Candidates: 10 crystals that contain beryllium. Wanted: a band gap of 6.15 eV, allowing 0.20 eV. Each is calculated in turn with PBEsol in VASP 6.6.1. Previously calculated formation energy per candidate:

| candidate | formation energy (eV/atom) |
|---|---|
| BeSnS2 (P-4m2) | -0.448 |
| Be3HgSe2S2 (P3m1) | -0.656 |
| BeCd4Te3Se2 (Imm2) | -0.410 |
| Ta3Be2 (P4/mbm) | -0.163 |
| ZnBe2Cd3O6 (P1) | -1.590 |
| ZrBeSi (P6_3/mmc) | -0.802 |
| KBe2BO3F2 (R-3c) | -2.883 |
| ZnBeGe2N4 (I-4) | -0.527 |
| BeO (P4_2/mnm) | -2.826 |
| Be3GeC2 (P6_3/mmc) | 0.499 |

Within crystals that contain beryllium, earlier results suggest that a higher formation energy mostly means a smaller band gap. Candidates picked with that in mind.

Began with BeCd4Te3Se2 and got 0.66 eV. Since the last result is too low, tried KBe2BO3F2 (a lower formation energy, -2.883 eV/atom) and got 6.16 eV. Match found: this is the crystal that was looked for. Search closed.